# Screening crystals that contain sulfur for a given minimum direct gap

Here we search 11 crystals that contain sulfur for a minimum direct gap of 1.97 eV, allowing 0.10 eV. The calculations use HSE03 in VASP 6.6.1 and treat one candidate at a time. The crystal structures were not relaxed with the same method. That step had already been done with PBEsol. The table below lists the mean atomic mass of each candidate, which is already known.

```
candidate   structure  mean atomic mass (u)
MgSc2S4        spinel                 34.64
Pb4Se3S          Imma                137.22
CdPbSeS           R3m                107.66
Zn2HgSeS2        P3m1                 79.07
MgPbSeS          P3m1                 85.63
Mg2CdS3         I-4m2                 42.87
ZrSnS4            I-4                 56.36
TiS2            I-42d                 37.33
SrS         rock salt                 59.84
ZnPbSeS          P3m1                 95.90
Zn2Be2SeS3       P3m1                 40.49
```

Among crystals that contain sulfur, a higher mean atomic mass has mostly gone together with a smaller minimum direct gap in earlier results. This helps us decide which candidate to try next.

We start the search with Pb4Se3S and obtain 0.55 eV. We are below the target, and a crystal with a lower mean atomic mass comes next: MgPbSeS, at 85.63 u. Its result is 2.21 eV. From a linear estimate based on the last two runs, the target should lie at a mean atomic mass near 93.09 u. The closest candidate left is ZnPbSeS, with 95.90 u. Its result is 1.90 eV. With this, the target of 1.97 eV is met, and the search among the crystals ends.